Tuning the minimum direct gap of Sc2InN3 (C2/m): a search over biaxial strain in the (001) plane

The minimum direct gap of Sc2InN3 (C2/m) is calculated at several values of biaxial strain in the (001) plane with PBE in Quantum ESPRESSO, until it reaches 1.219 eV to within 0.005 eV. Results can only be obtained for 0, +0.8, +1.6 and +2.4 %.

The initial calculation, at 0 %, returns 1.325 eV. A value above the target from the first run, taken at an end of the range, leaves only one direction open. Next in that direction is +1.6 %, with a result of 1.253 eV. On a linear estimate from the two latest runs, the target lies near +2.36 %. The nearest setting is +2.4 %, giving 1.219 eV. The result is within the tolerance, and no further runs are needed.